The search covers 13 crystals of space group I-4, of which one with an effective electron mass of 0.17 mₑ, to within 0.02 mₑ, is required. Each candidate is calculated individually with r2SCAN in the unnamed code. For each candidate, the minimum direct gap has been determined in earlier calculations. These values are collected below.

| candidate | minimum direct gap (eV) |
|---|---|
| ZnCuAgSiTe4 | 0.446 |
| ZrSnS4 | 1.919 |
| Ga2CuAuS4 | 0.811 |
| TiSnS4 | 1.557 |
| NaCdAgSiS4 | 2.260 |
| SnSiO4 | 4.212 |
| ZnCuAgSiS4 | 1.538 |
| BeAu2SnS4 | 0.336 |
| ZnCuAgGeS4 | 0.727 |
| AlCu2BSe4 | 1.829 |
| HfSnS4 | 2.053 |
| ZrHfGe2O8 | 4.863 |
| AgGeBO4 | 2.725 |

Among crystals of space group I-4, a larger minimum direct gap has in earlier results mostly gone together with a larger effective electron mass. The search draws on this tendency. The search begins with TiSnS4, whose effective electron mass is calculated to be 0.68 mₑ. This result is too high, so a crystal with a smaller minimum direct gap is taken next: BeAu2SnS4, with a minimum direct gap of 0.336 eV. It gives 0.09 mₑ. A linear estimate from the last two results suggests a minimum direct gap of roughly 0.502 eV. Among the candidates left, ZnCuAgSiTe4 (0.446 eV) is nearest, and its calculation yields 0.08 mₑ. With ZnCuAgSiTe4, the result moves away from the target, in contrast to what the rule of thumb suggests. Since the minimum direct gap is clearly not decisive by itself, the search is continued. Being too low, this value points to a crystal with a larger minimum direct gap. ZnCuAgGeS4, with 0.727 eV, is calculated next and gives 0.16 mₑ. The result matches the target of 0.17 mₑ, so this crystal is the one sought.